The aim is to find the pressure at which Li2AsCl (P-6m2) reaches a mean nearest-neighbour distance of 2.443 Å, to within 0.006 Å. We use r2SCAN calculations, run in the unnamed code. The workflow supports runs at 0, 2, 4, 6 and 8 GPa and at no other settings.

To begin with, we calculate at 0 GPa and get 2.545 Å. The value so far is too high. Since pressure usually brings the atoms closer together, the next setting to try is 4 GPa, which gave 2.468 Å. From a straight line through the two latest points, the target should lie near 5.3 GPa. At 6 GPa, the nearest available setting, we get 2.440 Å. That falls within the tolerance, which finishes the search after three runs.